Which of 12 crystals of space group Amm2 has a minimum direct gap of 1.88 eV, within 0.10 eV? I calculated the minimum direct gap with LDA in Quantum ESPRESSO, one candidate at a time. Before choosing, it helps to look at the volume per atom of the candidates, which earlier calculations have already supplied. The table below gathers them.

```
candidate   volume per atom (Å³)
Ga3InAs2P2                22.062
In4AsP3                   25.334
ZrTiPb2O6                 13.061
SrZrO3                    13.825
Sr2ScNbO6                 12.841
Al4AsP3                   20.598
Ga4AsP3                   20.175
MgZrO3                    13.722
ZrGeO3                    13.634
Sr2LaNbO6                 16.802
KNbO3                     12.428
BaTiO3                    12.379
```

In earlier results for crystals of space group Amm2, a larger volume per atom is mostly paired with a smaller minimum direct gap. I used that pattern to decide which candidate to try. I started with Ga4AsP3, which gives 1.25 eV. Falling short of the target, I turned to a crystal with a smaller volume per atom, SrZrO3 at 13.825 Å³. It gives 3.69 eV. Since the value is too high, I chose Sr2LaNbO6, with a volume per atom of 16.802 Å³, which is larger. The result is 1.84 eV. That value is what I was looking for, so the search ends with this crystal.